It was to be determined at which biaxial strain in the (0001) plane the density of Si7Ge3 (R3m) comes to 3.077 g/cm³ within 0.010 g/cm³. Calculations were performed with VASP 6.6.1 at the PBE level. Runs are available at -1.5, 0, +1.5 and +3 % only.

A first calculation was made at 0 %, yielding 3.232 g/cm³. So far the result is too high. It is known that stretching a crystal usually lowers its density. Accordingly, +3 % is chosen as the next setting, and 3.078 g/cm³ is obtained. The tolerance is met, and the search is concluded with two runs in total.